The target is a Drude plasma energy of 4.38 eV for HfC (rock salt), within 0.10 eV. The corresponding share of Hf replaced by V is located by a sequence of PBEsol calculations in GPAW 26.7.0. The available runs are restricted to 0, 33.3, 66.7 and 100 %, and no intermediate settings can be computed.

Starting at 100 %, the calculation returns 6.20 eV. The search began at an extreme of the available settings. The value obtained there was too high, which leaves only settings on one side. Of these, 33.3 % is taken next and gives 4.37 eV. With this result inside the tolerance, the search ends. If the runs are interpolated, exactly 4.38 eV is reached at roughly 33.7 %.